The question is which strain along [001] under uniaxial stress brings the band gap of BN (Fmm2) to 3.85 eV, within 0.01 eV. Calculations with GFN1-xTB in tblite answer it. The available settings are -3, -2, -1 and 0 %. No others can be run.

The first run, at 0 %, gives 3.79 eV. The first setting lay at the edge of the range. The resulting value was too low. The search could only continue in one direction. It continued with -1 %. The value there is 3.82 eV. A straight line through the last two results points to roughly -2.0 %. The next run uses -2 %, the nearest setting. It yields 3.85 eV. This is close enough to 3.85 eV. The search is complete.